### Finding a target net spin moment per atom among crystals that contain copper

Among 14 crystals that contain copper, we seek one whose net spin moment per atom is 0.83 μB, to within 0.03 μB. Runs in VASP 6.6.1 with r2SCAN+rVV10 give the net spin moment per atom candidate by candidate. The crystal structures come from an earlier relaxation with PBEsol.

Each candidate already has a calculated density of states near the Fermi level. The values are these:

\begin{tabular}{lr}
\hline
candidate & DOS within 0.2 eV of the Fermi level (states/eV per atom) \\
\hline
CoCuPt (half-Heusler) & 1.02 \\
Mg2ZnCuO4 (P4mm) & 0.13 \\
Zn2CuO3 (I-4m2) & 0.35 \\
Co2Cu2Ru (I4/mmm) & 0.78 \\
AlCoNiCu (P4mm) & 0.66 \\
Co3Cu5 (Im-3m) & 0.62 \\
Co3Cu3Sn2 (Pmm2) & 0.60 \\
CoCu5AgPt (Pmm2) & 0.35 \\
CrCu5 (Cmmm) & 0.40 \\
CoNiCu (C2) & 0.90 \\
Ni2CuRu (R3m) & 1.07 \\
Ti3Co2Cu2 (I4/mmm) & 0.69 \\
Co2NiCu (I4/mmm) & 0.92 \\
AlFeCu3Pd3 (P-4m2) & 0.52 \\
\hline
\end{tabular}

Earlier results on crystals that contain copper guide the selection. Where the density of states near the Fermi level is higher, the net spin moment per atom is mostly larger as well.

The first calculation treats Zn2CuO3 and yields 0.17 μB. The result falls short of the target. We move to a higher density of states near the Fermi level and pick CoCuPt (1.02 states/eV per atom), which gives 0.83 μB. This is the crystal sought. The search takes two runs in all.